**Searching over the share of Ta replaced by V for a target density in Ta3NbO10 (Amm2)**

We look for the share of Ta replaced by V that brings the density of Ta3NbO10 (Amm2) to 4.1 g/cm³, with a tolerance of 0.1 g/cm³, using WC calculations in SIESTA. Calculations are possible at 0, 33.3, 66.7 and 100 %, but not at any setting in between.

A first run at 0 % yields 5.5 g/cm³. At the extreme setting the value is too high. With no setting further out to try, the search has to continue on the opposite side, and 33.3 % is the next candidate. Its result is 4.9 g/cm³. A straight line through the last two runs reaches the target at about 78 %. The nearest available setting is 66.7 %, which gives 4.1 g/cm³. As this falls within the tolerance, we stop the search, having made three runs in total.